**Which crystal fits? A target formation energy among crystals that contain niobium**

This search covers 13 crystals that contain niobium. The goal is a formation energy of −0.593 eV/atom, within 0.030 eV/atom. Candidates are calculated one at a time with PBE in VASP.

We already have the mean atomic mass of each candidate. The table shows these values.

\begin{tabular}{lr}
\hline
candidate & mean atomic mass (u) \\
\hline
Nb2O5 (Cmmm) & 38 \\
Nb2SiN (P4/mmm) & 57 \\
Nb3Co3C (Fd-3m) & 67 \\
ScNbInC (P6\_3mc) & 66 \\
NbV2Co4B7 (Cmcm) & 36 \\
Nb10FeBi4Sb (I422) & 121 \\
NbCoP (Pnma) & 61 \\
NbSbSe4 (Cmmm) & 88 \\
Nb2CN (C2/m) & 53 \\
NbW3Si8 (Immm) & 72 \\
NbMo2 (CdI2 type) & 95 \\
Nb5Ni4P4 (I4/m) & 63 \\
Nb6C2N (P312) & 66 \\
\hline
\end{tabular}

The choice is guided by earlier results for crystals that contain niobium. In those, the mean atomic mass and the formation energy mostly increase together. A higher mean atomic mass therefore points to a higher formation energy.

1. We begin with NbW3Si8, which gives −0.373 eV/atom.
2. We are above the target. Next is ScNbInC, with a lower mean atomic mass of 66 u. Its result is −0.585 eV/atom.

This crystal meets the tolerance. The search ends after two runs.